Identifying a crystal among aluminium-doped crystals that contain nitrogen with a required substitution energy

Among 11 aluminium-doped crystals that contain nitrogen, a crystal with a substitution energy of -1.8 eV, within 0.2 eV, is sought. The candidates are calculated individually with MACE-MPA-0 in MACE. For each candidate, the change in volume per atom has already been calculated. These values are as follows.

| candidate | crystal structure | defect | change in volume (%) |
|---|---|---|---|
| Si5GeN8 | Pm | Al-doped, cell of 28 atoms | 1.44 |
| InN | wurtzite | Al-doped, cell of 36 atoms | -2.35 |
| Sc4GaN5 | R-3m | Al-doped, cell of 40 atoms | -0.44 |
| BN | zinc blende | Al-doped, cell of 54 atoms | 2.41 |
| ScGaN2 | R-3m | Al-doped, +1% biaxial strain in the (0001) plane, cell of 28 atoms | -0.29 |
| MgZrN2 | R-3m | Al-doped, cell of 28 atoms | -1.98 |
| AgBC4N4 | P-43m | Al-doped, cell of 40 atoms | 4.98 |
| Si4GeSnN8 | Pm | Al-doped, cell of 28 atoms | 1.50 |
| Mg2SiGeN4 | P2_1 | Al-doped, cell of 32 atoms | 1.15 |
| ScTi3N4 | Pm-3m | Al-doped, cell of 32 atoms | -0.46 |
| Zn3N2 | Ia-3 | Al-doped, cell of 40 atoms | -0.32 |

For aluminium-doped crystals that contain nitrogen, previous results indicate that the substitution energy is mostly higher where the change in volume per atom is larger. The choice of candidates is guided accordingly.

The first result, for Al-doped Mg2SiGeN4, is 1.2 eV. The result is too high, so a crystal with a smaller change in volume per atom is taken next: Al-doped MgZrN2, with a change in volume per atom of -1.98 %. It gives 0.1 eV. The last value being too high, Al-doped InN follows, with a smaller change in volume per atom of -2.35 %. It returns -2.6 eV. For the target of -1.8 eV, the change in volume per atom should lie between -2.35 % and -1.98 %, according to the results obtained and the rule applied throughout the search. No untried candidate falls within that window, and the search therefore ends here without a result. The closest value, -2.6 eV, was found for Al-doped InN.